Among 15 crystals that contain manganese, one with a transverse speed of sound within 0.070 km/s of 2.887 km/s is sought. Calculations are performed with PET-OMat-S in UPET for a single candidate at a time. Values of the volume per atom from earlier calculations are listed below for all candidates.

| candidate | structure | volume per atom (Å³) |
|---|---|---|
| KMnP2S7 | C2 | 24.875 |
| Mn5Ga3 | P6_3/mcm | 14.016 |
| MnZnSn2O6 | R3 | 12.265 |
| CaMnBiAs | I4/mmm | 24.578 |
| Y4MnFe3Si4 | P-4m2 | 17.881 |
| MnAs2O6 | P-31m | 10.984 |
| Ba2MnHgO4 | P4/mmm | 19.614 |
| Mn6Co2CN | P4/mmm | 10.944 |
| MnCoNiPd | Pmmm | 12.522 |
| ScMn2BiO6 | R3 | 12.207 |
| Ca2Mn2N | P4/mmm | 19.295 |
| MnFePt6 | P4/mmm | 15.020 |
| Sr4MnPdO6 | C2/m | 15.599 |
| MnCo2Pt | Pmm2 | 12.772 |
| MnFeB | P4/mbm | 8.858 |

Since earlier results for crystals that contain manganese show a lower transverse speed of sound mostly where the volume per atom is larger, the candidates are chosen with this in view. For MnCo2Pt, the first candidate, the transverse speed of sound comes out as 2.343 km/s. Since the result is too low, the search moves to a smaller volume per atom. The candidate MnFeB, whose volume per atom is 8.858 Å³, gives 4.125 km/s. According to a linear estimate based on the last two results, the target corresponds to a volume per atom of about 11.577 Å³. MnAs2O6, at 10.984 Å³, is the closest candidate remaining and gives 3.590 km/s. Since the result is too high, the search moves to a larger volume per atom. The candidate MnCoNiPd, whose volume per atom is 12.522 Å³, gives 2.886 km/s. It is thus the crystal that was sought, and the search ends here.